The volume per atom of 11 crystals that contain platinum is calculated one candidate after another with r2SCAN in GPAW, until one is within 0.40 Å³ of 26.37 Å³. For all candidates the mean atomic mass is known in advance. The values are:

```
candidate      structure  mean atomic mass (u)
CoNiPtSi3           Pmm2                  66.2
Ti2Co3PtSi2           Pm                  65.5
Nb3AlPtW3             R3                 131.5
PdPt3Si2Ge2           Pm                 111.6
Pt2Ge               Pnma                 154.3
ZrPt           CsCl type                 143.2
Li2PtCl6           Fm-3m                  46.9
PtSb2              P-3m1                 146.2
Hg3PtTeSe3        P4/mmm                 145.2
MnFeNi9Pt           Amm2                  69.5
PtSb         zinc blende                 158.4
```

Earlier results for crystals that contain platinum show that those with a higher mean atomic mass mostly have a larger volume per atom. This was used to guide the choice.

The first candidate is Hg3PtTeSe3, with a volume per atom of 23.22 Å³. Too low a value calls for a higher mean atomic mass. The next candidate, PtSb with 158.4 u, gives 26.25 Å³. The result matches the target of 26.37 Å³, so this is the crystal sought. The search took two runs.